# Target in-plane stress for Sr3Ti2O7 (I4/mmm): a search over biaxial strain in the (001) plane

The aim is to find the biaxial strain in the (001) plane at which Sr3Ti2O7 (I4/mmm) has an in-plane stress of 2.683 GPa, to within 0.600 GPa. I use PET-OMAD-S in UPET 0.3.1. Runs are available at -2, -1, +1 and +2 % and at no other settings.

Starting at +2 %, I get 5.335 GPa.

So far the result is too high. Because more stretching needs more tensile stress, the next run used -1 %. It gives -3.113 GPa.

Drawing a straight line through the last two results puts the target near +1.1 %. At +1 %, the nearest setting, I obtain 2.802 GPa.

It matches the target of 2.683 GPa within the tolerance. Search complete.

I summarise all of these runs in the following table, in the order made.

| strain (%) | in-plane stress (GPa) |
|---|---|
| 2 | 5.335 |
| -1 | -3.113 |
| 1 | 2.802 |